Tuning the mean nearest-neighbour distance of RbMnTe2 (I-4m2) by biaxial strain in the (100) plane

Calculations with PBE, done in GPAW 26.7.0, are used to find the biaxial strain in the (100) plane at which the mean nearest-neighbour distance of RbMnTe2 (I-4m2) comes to 2.942 Å, within a tolerance of 0.001 Å. For reference, the available settings are 0, +1, +2 and +3 %, and no others.

The first run, at 0 %, gives 2.929 Å. The value so far is too low. Since stretching a crystal usually moves its atoms apart, the next run moves to +2 %, which gives 2.943 Å. The result meets the target within the tolerance, which ends the search after two runs.